Search over the biaxial strain in the (111) plane for BaReO3 (cubic perovskite), target volume per atom 13.361 Å³, tolerance 0.010 Å³. Method PBE, program GPAW 26.7.0. The calculations can be done at 0, +0.5, +1 and +1.5 % and at no other settings.

First run at 0 %: 13.258 Å³. Current value: too low. Since stretching a crystal usually gives it more volume, the next setting is +1 %. Result: 13.404 Å³.

The last two runs, joined by a straight line, put the target near +0.71 %. At +0.5 %, the nearest setting, the result is 13.330 Å³. Between +0.5 % and +1 % there is no further setting, and the target 13.361 Å³ lies between their results without either being within tolerance. Nearest result: 13.330 Å³, from +0.5 %. Estimated crossing by straight line: about +0.71 %.